We searched for the biaxial strain in its plane that brings the ionisation energy of SnSe (single layer) to 4.7 eV within 0.1 eV, using PBE in VASP 6.6.1. Runs are available only at 0, +1.2, +2.4 and +4.8 %.

At +4.8 %, the starting value is 4.9 eV. Since the first run was already at an end of the range and came out too high, all remaining settings lie on one side. +1.2 % is next and gives 4.5 eV. From a straight line through the last two runs, the estimate is +3.0 %. The run at +2.4 %, nearest to it, gives 4.7 eV. The target, 4.7 eV, is met within tolerance, and the search ends.